Among 8 crystals of three elements, we want one with a mean nearest-neighbour distance of 1.954 Å, accepting a deviation of up to 0.020 Å. The candidates are run one by one with LDA in SIESTA. Below is the mean atomic mass of each candidate, which is available before any of the new calculations.

| candidate | mean atomic mass (u) |
|---|---|
| RbLiO (P6_3/mmc) | 36.14 |
| TiNbAl6 (Cmmm) | 37.83 |
| K2PdC2 (P-3m1) | 41.73 |
| RbInTe2 (I4/mcm) | 113.87 |
| ZrSiO4 (R-3m) | 30.55 |
| Sc3InN4 (R-3m) | 38.21 |
| Co3IrSi4 (Pm) | 60.17 |
| Ga2SbAs (P3m1) | 84.03 |

We let earlier results guide the search. For crystals of three elements, those with a higher mean atomic mass have mostly shown a larger mean nearest-neighbour distance. A first run for Co3IrSi4 yields 2.267 Å. The result is above the target, which points to a crystal with a lower mean atomic mass. Next is RbLiO (36.14 u), giving 2.291 Å. For RbLiO the value went the wrong way, which shows that the mean atomic mass alone does not decide the outcome. Since the value is too high, we picked ZrSiO4, which has a lower mean atomic mass of 30.55 u. The result is 1.946 Å. This crystal meets the target within the tolerance, so no further candidates were needed after three runs.